Among 10 crystals that contain phosphorus, a minimum direct gap of 1.51 eV (tolerance 0.05 eV) is sought. Each candidate is calculated in turn with r2SCAN+D3(BJ) using the unnamed plane-wave code.

The formation energy of each candidate is known from previous calculations:

```
candidate,structure,formation energy (eV/atom)
AlGaIn4P6,Cm,-0.4300
AlGa2In3P6,Cm,-0.4451
GaAlP2,I-42d,-0.6225
CuAu2PS4,I-4,-0.1628
Ga5AsP3N,Imm2,-0.3941
Al4AsP3,Cm,-0.6933
AlGa2BP4,Pmm2,0.1091
In6SbAs2P3,P31m,-0.3085
RuP3,P-1,-0.6391
MgPSe3,R-3,-0.7365
```

For crystals that contain phosphorus, previous results link a higher formation energy to a smaller minimum direct gap in most cases, which informs the next choice. Starting with In6SbAs2P3 gives a minimum direct gap of 0.34 eV. Too low. The next choice is MgPSe3, whose formation energy is lower at −0.7365 eV/atom. It yields 2.47 eV. Joining the last two results by a straight line, the target corresponds to a formation energy near −0.5436 eV/atom. Next is GaAlP2, at −0.6225 eV/atom, giving 1.89 eV. To bring the value down, AlGaIn4P6 is taken next, with a higher formation energy of −0.4300 eV/atom. It gives 1.50 eV. This crystal meets the criterion, so no further candidates are checked.